For ZrTi3O8 (C222), we search for the share of Ti replaced by Hf at which the formation energy equals -3.10 eV/atom within 0.02 eV/atom. All runs use PBE in ABINIT 10.8.3. Runs are possible at 0, 33.3, 66.7 and 100 %, and at no other setting.

We begin with 66.7 %. The result is -3.33 eV/atom. This falls short of the target, and one point cannot tell the direction. A second run at 0 % gives -3.11 eV/atom. This matches the target -3.10 eV/atom within the tolerance, so no further run is needed. The search uses two runs.